### Which of the crystals of space group P3m1 that contain bromine has the elastic constant C12 we want?

Among 9 crystals of space group P3m1 that contain bromine, which one has an elastic constant C12 of 19.34 GPa, within 1.00 GPa? I find out with PET-MAD-S 1.6 calculations in UPET, one crystal at a time.

The table below lists the mean nearest-neighbour distance of each candidate, taken from earlier calculations.

```
candidate   mean nearest-neighbour distance (Å)
Na4PBr2N                                 2.5383
Na2InBr2Cl                               2.9710
Cu2BrCl                                  2.3498
Mg2PBr                                   2.5669
NaAgBr2                                  2.9223
LiCuBrCl                                 2.3798
CsTiTlBr6                                2.7356
LiCuIBr                                  2.5255
Cu4BrCl3                                 2.3224
```

I choose the candidates using a trend from earlier results: among crystals of space group P3m1 that contain bromine, the elastic constant C12 is mostly lower where the mean nearest-neighbour distance is larger. I begin the search with Cu2BrCl and obtain 49.60 GPa. Since the value is too high, I move to Na2InBr2Cl, whose mean nearest-neighbour distance is larger at 2.9710 Å. The result is 12.72 GPa. From a linear estimate through the last two results, I expect the target near a mean nearest-neighbour distance of 2.8595 Å. The closest remaining candidate is NaAgBr2, at 2.9223 Å. It yields 22.75 GPa. At this point I have to report that the search found nothing. From the rule I followed and the results collected, the mean nearest-neighbour distance of the wanted crystal should lie between 2.9223 Å and 2.9710 Å. No candidate still on my list has a mean nearest-neighbour distance in that range. For comparison, the closest result was NaAgBr2's, 22.75 GPa.